Goal: a density of 7.162 g/cm³ for CuBiH4 (Cmmm), within 0.020 g/cm³, by choice of pressure. The runs are done with PBE+D3(BJ) in VASP. The calculations can be set up for the following settings and no others: 0, 1, 2, 3 and 4 GPa.

The first run, at 0 GPa, gives 6.979 g/cm³. The value so far is too low. Since pressure raises the density, the next run uses 1 GPa. It gives 7.114 g/cm³.

Still on the same side of the target, we go on to 2 GPa. This gives 7.238 g/cm³. No available setting meets the target of 7.162 g/cm³. It lies between the results for the neighbouring settings 1 GPa and 2 GPa, but both miss the tolerance. The best of the two is 1 GPa, which gives 7.114 g/cm³. Linear interpolation places the target near 1.4 GPa.

All runs from this section are collected in the following table in the order they were carried out.

| pressure (GPa) | density (g/cm³) |
|---|---|
| 0 | 6.979 |
| 1 | 7.114 |
| 2 | 7.238 |